At what biaxial strain in the (10-10) plane does the strain normal to the plane of CdAuSn2 (P-3m1) reach 2.066 %, within 0.400 %? Calculations with PBEsol in VASP answer the question. Runs were possible at a fixed set of values, namely -3, -1.5, +1.5 and +3 %.

At -3 %, the first calculation yields 4.040 %. The result is too high. Basic physics says that a crystal that is stretched in a plane usually gets thinner across it. This makes +1.5 % the sensible next setting. It returns -1.741 %. A linear estimate from the last two runs puts the target near -1.5 %. We run at -1.5 %, the nearest setting. The result is 1.952 %. This meets the target closely enough, and the search ends.